Matching a target density within crystals of three elements

Calculations with MACE-MPA-0 in MACE 0.3.16 are used, one candidate at a time, to find which of 12 crystals of three elements reaches a density of 5.181 g/cm³, allowing 0.300 g/cm³.

What is known beforehand is the mean atomic mass of each candidate, as given below.

\begin{tabular}{lrr}
\hline
candidate & structure & mean atomic mass (u) \\
\hline
NiPdSi4 & P4/mmm & 46 \\
Cs2TiCl6 & Fm-3m & 58 \\
GePb2Se3 & P3m1 & 121 \\
Ba3PbO & Pm-3m & 127 \\
TiTaC & P-3m1 & 80 \\
HfNb3N4 & I4/mmm & 64 \\
CdHgS2 & R3m & 94 \\
Pt6Si3Ge & C2/m & 133 \\
Ti3TaSi8 & C222 & 46 \\
SrPd2Ge2 & I4/mmm & 89 \\
NiCu2Ru & R3m & 72 \\
Na6TeC & P-6m2 & 35 \\
\hline
\end{tabular}

Earlier results for crystals of three elements point to a tendency for the density to be higher when the mean atomic mass is higher, and the search makes use of this. The search opens with Pt6Si3Ge, for which the result is 14.143 g/cm³. As the result is too high, the search moves to a lower mean atomic mass and takes NiPdSi4 (46 u), which comes out at 5.128 g/cm³. This result lies within the tolerance, and the crystal is the one sought.